**Finding the biaxial strain in the (001) plane that gives ZrTaPb2O6 (P4/mmm) the wanted density**

Goal: find the biaxial strain in the (001) plane at which the density of ZrTaPb2O6 (P4/mmm) is 9.362 g/cm³, give or take 0.010 g/cm³. The calculations are done with SevenNet-l3i5 in SevenNet. Runs can only be done at the following settings: -2.25, -1.5, -0.75 and 0 %.

At 0 %, the first calculation gives 9.070 g/cm³. We know that stretching a crystal usually lowers its density. With the current value too low, that points toward -1.5 %, which comes out at 9.261 g/cm³. Drawing a straight line through the last two results puts the target near -2.29 %. We run the closest setting, -2.25 %, and get 9.358 g/cm³. This falls inside the tolerance, so the search is finished.